The task is to find, among 11 crystals that contain zinc, a crystal whose minimum direct gap is 2.41 eV to within 0.09 eV. The minimum direct gap is computed with MS2 in GPAW, one crystal after another. Previous calculations have already given the volume per atom of all candidates, summarised below.

```
candidate,structure,volume per atom (Å³)
ZnCdHgTe3,P3m1,32.072
ZnS,P6_3mc,19.617
MgZnSe2,P3m1,24.413
KZnF3,cubic perovskite,13.434
Zn3Te2Se,P3m1,26.088
ZnS,wurtzite,19.596
ZnCd2Se3,I-4m2,26.394
ZnSe,zinc blende,22.594
ZnO,zinc blende,11.884
ZnCdSeS,R3m,23.879
ZnCdHgSe3,P3m1,26.696
```

Among crystals that contain zinc, a larger volume per atom has so far mostly gone with a smaller minimum direct gap. This guides the choice of the next candidate.

1. The first calculation, for ZnCdHgTe3, gives 0.40 eV.
2. The result is below target, so ZnSe, with a smaller volume per atom of 22.594 Å³, is next. It gives 1.68 eV.
3. Drawing a straight line through the last two results, we expect the target at a volume per atom of roughly 17.189 Å³. We take ZnS (wurtzite) (19.596 Å³) and obtain 2.57 eV.
4. The linear estimate through the last two points is a volume per atom of about 20.135 Å³. We calculate ZnS (P6_3mc), whose volume per atom of 19.617 Å³ is closest, and get 2.53 eV.

The search ends here without a match. From the results so far and the rule we used to guide the search, the crystal we want should have a volume per atom between 19.617 Å³ and 22.594 Å³, but none of the untried candidates falls in that range. The closest result was that of ZnS (P6_3mc), at 2.53 eV.